**Crystals that contain lead: selection by formation energy**

The aim is to find, among 10 crystals that contain lead, one with a formation energy of -0.82 eV/atom within 0.10 eV/atom. Candidates are calculated one at a time with PBE in VASP 6.6.1. For each candidate, previous calculations provide the volume per atom, as shown below.

| candidate | volume per atom (Å³) |
|---|---|
| ZnPdPb2O6 (R3) | 13.3 |
| Hg5PbTe5Se (P3m1) | 37.6 |
| Er2Mg9Mn4Pb8 (Cm) | 24.9 |
| ZrAl2PbO6 (Imm2) | 10.9 |
| Ca2SnPb3Sb2 (P-4m2) | 29.2 |
| HfSnPb2O6 (Fm-3m) | 14.2 |
| Na2PbPBr (Cmmm) | 29.6 |
| Co2Rh2Pb5 (Fmmm) | 20.7 |
| CdPbF4 (R-3m) | 15.8 |
| BaPbPI (Pmm2) | 49.1 |

Earlier results for crystals that contain lead show that those with a larger volume per atom mostly have a higher formation energy. This guides the choice of candidates.

For the first candidate, ZrAl2PbO6, the formation energy is found to be -2.59 eV/atom. Since the result is too low, Na2PbPBr is chosen next for its larger volume per atom of 29.6 Å³. The result is -0.47 eV/atom. By a linear estimate from the last two results, the target corresponds to a volume per atom of about 26.5 Å³. The nearest remaining candidate is Er2Mg9Mn4Pb8, at 24.9 Å³. It gives 0.13 eV/atom. The result for Er2Mg9Mn4Pb8 does not follow the rule of thumb and lies further from the target. Factors other than the volume per atom must matter, so the search is continued. As the value is above the target, ZnPdPb2O6 is tried next, having a smaller volume per atom (13.3 Å³). It yields -0.85 eV/atom. This crystal is the one sought, and the search ends here.